Using SevenNet-0 in SevenNet, I searched for the strain along [001] under uniaxial stress at which SrTe (rock salt) has a transverse strain of -0.288 %, to within 0.040 %. The available runs cover -2.4, -1.2, +1.2 and +2.4 % and nothing in between.

Starting at +2.4 %, I obtain -0.400 %. At this point the value was too low, and it is known that a crystal that is stretched in one direction usually shrinks across it. Following that, I tried -1.2 %, which gave 0.231 %. From a straight line through the last two runs I expect the target near +1.8 %, so I go to +1.2 %, the closest available. The result is -0.209 %. This search has no successful setting. Between the neighbouring settings +1.2 % and +2.4 % the result passes the target of -0.288 %, but neither run lands within the tolerance. I record +1.2 %, at -0.209 %, as the closest. A straight line between the two results crosses the target at about +1.7 %.